# A target mean nearest-neighbour distance among crystals that contain potassium

Which of 14 crystals that contain potassium has a mean nearest-neighbour distance of 1.460 Å, within 0.040 Å? Candidates are calculated one at a time with SevenNet-l3i5+D3(BJ) in SevenNet.

The mean atomic mass of each candidate is already known and is listed below.

| candidate | structure | mean atomic mass (u) |
|---|---|---|
| KSrCO3F | P-6m2 | 29.39 |
| K2TaNbO6 | P4mm | 44.80 |
| KSbO3 | R-3 | 41.77 |
| KNaH2O2 | Pm | 16.02 |
| KScZr2O6 | Amm2 | 36.25 |
| KYI2F2 | R3m | 69.97 |
| KCdHCO3 | P-6m2 | 30.36 |
| K2Na2I2O | I4/mmm | 56.28 |
| K2Te | antifluorite | 68.60 |
| KLiTaNbO6 | R3 | 41.59 |
| K2TaNbO6 | Fm-3m | 44.80 |
| KCdCO3F | P-6m2 | 32.93 |
| KNaCoF4 | I4mm | 28.14 |
| KZr2AlO6 | Amm2 | 34.45 |

For crystals that contain potassium, past results show a higher mean atomic mass usually together with a larger mean nearest-neighbour distance. Candidates are picked accordingly. First candidate: KScZr2O6, with a mean nearest-neighbour distance of 2.108 Å. Above target, so the next pick is KNaH2O2, whose mean atomic mass, 16.02 u, is lower. Result: 1.468 Å. That matches the target within tolerance, and the search ends with this crystal.